Calculations with PET-OMat-S in UPET 0.3.1, one candidate at a time, are used to find which of 14 crystals that contain hafnium has a bulk modulus of 117.0 GPa, allowing 6.0 GPa.

What earlier calculations tell us about the volume per atom of the candidates is summarised in this table.

| candidate | volume per atom (Å³) |
|---|---|
| HfCrC2 (P4/mmm) | 10.88 |
| HfTiTa2O8 (Cmm2) | 12.01 |
| Hf3MoN4 (Imm2) | 11.22 |
| Hf5WMo2N8 (Pm) | 11.17 |
| Zr3HfCN3 (R3m) | 12.27 |
| Hf2TiNb2C5 (I4mm) | 11.64 |
| Hf3PtSi4 (Pm) | 16.98 |
| Zr2HfCN2 (P-3m1) | 12.33 |
| Hf3Si2Ge4 (C222) | 17.41 |
| HfFe6Si6 (P6/mmm) | 12.27 |
| HfNb3Mo2C3 (P3m1) | 13.98 |
| ZrHf2PdSi4 (Pm) | 16.98 |
| Hf3SnC4 (P-43m) | 16.23 |
| Hf4TiB5 (Immm) | 13.64 |

Earlier results for crystals that contain hafnium offer a useful guide: among them, a larger volume per atom mostly goes with a lower bulk modulus. That pattern shapes the choice of which candidate to try.

To start with, Hf3PtSi4 is calculated and gives 135.0 GPa.

Since the value is above the target, the search moves to a crystal with a larger volume per atom, namely Hf3Si2Ge4 (17.41 Å³), which gives 119.6 GPa.

That falls inside the tolerance, so this is the crystal the search set out to find.